**Band gap of Ba2ScTaO6 (Pmm2) as a function of strain along [100] under uniaxial stress**

We search for the strain along [100] under uniaxial stress that brings the band gap of Ba2ScTaO6 (Pmm2) to 1.86 eV. The tolerance is 0.03 eV. All runs use r2SCAN in VASP. Runs are possible only at -3, -1.5, 0, +1.5 and +3 %.

The first run, at -3 %, gives 2.13 eV.

The first run sat at the edge of the available settings. Its value came out too high. All remaining candidates lie on one side, and -1.5 % is next. It yields 1.88 eV. This result meets the target. The search stops after two runs.